Which of 9 tin-doped crystals has a substitution energy of 0.364 eV, within 0.070 eV? The substitution energy is calculated with MACE-MPA-0+D3(BJ) in MACE, one candidate at a time. Each candidate's change in volume per atom is already known from past calculations. The table gathers them in one place.

```
candidate    crystal structure                      defect  change in volume (%)
TaAlO4                  I4_1md  Sn-doped, cell of 36 atoms                   2.5
Ga4In2AsP5                  Cm  Sn-doped, cell of 24 atoms                  -0.6
GaIn3S4                   P3m1  Sn-doped, cell of 32 atoms                   0.0
Pd3P2S8                  P-3m1  Sn-doped, cell of 26 atoms                   3.1
Sc2GaInO6                   R3  Sn-doped, cell of 40 atoms                   1.5
CdGeP2                   I-42d  Sn-doped, cell of 32 atoms                   1.7
Bi2Sb2Te3S3                R3m  Sn-doped, cell of 30 atoms                  -1.0
AlGaH6                    Imma  Sn-doped, cell of 32 atoms                   5.9
GaAlAs2                   P3m1  Sn-doped, cell of 48 atoms                   0.5
```

The choice of candidates draws on a trend seen in tin-doped crystals. There, a larger change in volume per atom mostly goes with a higher substitution energy. The search opens with Sn-doped Sc2GaInO6. Its substitution energy is 0.491 eV. The result is too high. The next pick is Sn-doped GaIn3S4, with a smaller change in volume per atom of 0.0 %. It returns 0.392 eV. This crystal matches 0.364 eV closely enough. The search is over.